Target for this series: a uniaxial stress of -2.788 GPa for Ga3InP4 (R3m), within 0.300 GPa, by adjusting the strain along [1-100] under uniaxial stress. Calculations are done with PBE in VASP. Calculations could be carried out only at the following settings: -2.4, -1.2, +1.2 and +2.4 %.

The series began at +2.4 %, with a result of 2.656 GPa. Since the value so far is too high and more stretching needs more tensile stress, the search continued with -1.2 %. This run gave -1.380 GPa. A straight line through the last two runs reaches the target at about -2.5 %. The nearest available setting, -2.4 %, gave -2.760 GPa. The result agrees with the target of -2.788 GPa within the tolerance, so no further runs are needed. The search took three runs.